A minimum optical phonon frequency of 39 cm⁻¹, within 4 cm⁻¹, is sought among 14 crystals that contain mercury. The minimum optical phonon frequency of each candidate is obtained separately from an r2SCAN calculation in VASP.

For each candidate the volume per atom is already known from earlier calculations, and these values are collected in the following table.

\begin{tabular}{lrr}
\hline
candidate & structure & volume per atom (Å³) \\
\hline
CdHgS2 & R3m & 25.805 \\
Cd2HgTe3 & I-4m2 & 35.382 \\
Hg4Te3Se & P-4m2 & 34.063 \\
CdHgO2 & R-3m & 16.645 \\
MgHgTe2 & I-42d & 34.594 \\
Hg4Te3Se & P3m1 & 34.128 \\
MgHgO2 & R-3m & 13.357 \\
MgHg2Te2Se & P3m1 & 32.772 \\
SrHgO2 & R-3m & 20.407 \\
CaHgO2 & R-3m & 17.460 \\
HgS & P3\_221 & 25.409 \\
HgPbO2 & R-3m & 20.776 \\
BaHgO2 & R-3m & 23.920 \\
RbHgBr3 & cubic perovskite & 34.693 \\
\hline
\end{tabular}

The choice is guided by earlier results for crystals that contain mercury, in which the minimum optical phonon frequency mostly falls as the volume per atom rises.

The first candidate is CaHgO2, with a calculated minimum optical phonon frequency of 116 cm⁻¹.

As the result is too high, the search moves to a larger volume per atom and takes Hg4Te3Se (P-4m2) (34.063 Å³), which comes out at 11 cm⁻¹.

That is too low, so a crystal with a smaller volume per atom is chosen next: CdHgS2, whose volume per atom is 25.805 Å³. It gives 28 cm⁻¹.

The last two results, taken on a straight line, point to a volume per atom of about 20.462 Å³, so SrHgO2 is chosen, whose volume per atom of 20.407 Å³ is closest among those left. It gives 92 cm⁻¹.

A linear estimate through the previous two points places the target at a volume per atom near 24.877 Å³. Of the untried candidates, HgS with 25.409 Å³ lies closest and comes out at 36 cm⁻¹.

The calculation for HgS gives 36 cm⁻¹, close enough to 39 cm⁻¹. In all, five runs were needed.